### Adjusting biaxial strain in the (001) plane to reach a chosen density of states near the Fermi level for TaVRu2 (P4/mmm)

Runs with r2SCAN in VASP are used to pin down the biaxial strain in the (001) plane at which the density of states near the Fermi level of TaVRu2 (P4/mmm) equals 0.731 states/eV per atom, to within 0.006 states/eV per atom. For reference, the available settings are -2.25, -1.5, -0.75 and 0 %, and no others.

We begin at 0 %, which gives 0.863 states/eV per atom. Value too high on the first run, at the limit of the range. With only one side left to try, −1.5 % is the obvious next step. It returns 0.766 states/eV per atom. On a straight line through the last two results, the target would lie at about −2.04 %. The nearest setting to hand is −2.25 %. It gives 0.734 states/eV per atom. −2.25 % gives 0.734 states/eV per atom, close enough to 0.731 states/eV per atom. Search closed after three runs.